Screening crystals of three elements for a target effective electron mass

Among 8 crystals of three elements, the search is for one with an effective electron mass of 0.27 mₑ within 0.01 mₑ, using PBE calculations in GPAW, one candidate at a time. The crystal structures had been relaxed with r2SCAN before these calculations.

For each candidate, the band gap is already known from earlier calculations:

```
candidate  structure  band gap (eV)
Cd6SeS5         P3m1            0.8
NaTlCl3        Fm-3m            0.8
Y3CCl5         P-62m            1.1
CsCu2I3         Cmcm            2.1
Mg4HgTe5         I-4            1.6
MgGeN2          R-3m            2.5
TiSi3O8           P3            4.1
PbBrCl        P4/nmm            2.5
```

The choice draws on earlier results for crystals of three elements: those with a larger band gap mostly show a larger effective electron mass.

Starting with Mg4HgTe5, the calculation gives 0.16 mₑ. With the result too low, CsCu2I3 is chosen for its larger band gap of 2.1 eV. It yields 0.27 mₑ. Thus the crystal being looked for is found after two runs.